### Selecting a crystal from crystals of space group I-4m2 that contain sulfur by its density

A density of 4.68 g/cm³, within 0.07 g/cm³, is the target. The 9 candidates are crystals of space group I-4m2 that contain sulfur, and each is calculated individually with LDA in VASP 6.6.1. The following table lists the mean atomic mass, which is known for every candidate.

| candidate | mean atomic mass (u) |
|---|---|
| CaMoS2Cl | 47 |
| Mg6ZnS7 | 31 |
| ZnHg6S7 | 107 |
| Cd3SeS2 | 80 |
| Zn3Cd2SeS4 | 63 |
| Mg2Zn3SeS4 | 45 |
| Sc2GeS4 | 42 |
| GaGeSbS4 | 56 |
| Zn4CdS5 | 53 |

For crystals of space group I-4m2 that contain sulfur, earlier results link mean atomic mass and density. Those with a higher mean atomic mass mostly have a higher density. This relation guides the choice.

1. The first candidate, Sc2GeS4, gives 3.55 g/cm³.
2. A result that is too low calls for a higher mean atomic mass. The candidate Zn3Cd2SeS4 has 63 u. It yields 4.91 g/cm³.
3. Line through the last two results: mean atomic mass ≈ 59 u. Nearest candidate left is GaGeSbS4 at 56 u. It gives 4.68 g/cm³.

With this result, the target of 4.68 g/cm³ is met within the tolerance. The crystal sought has thus been found.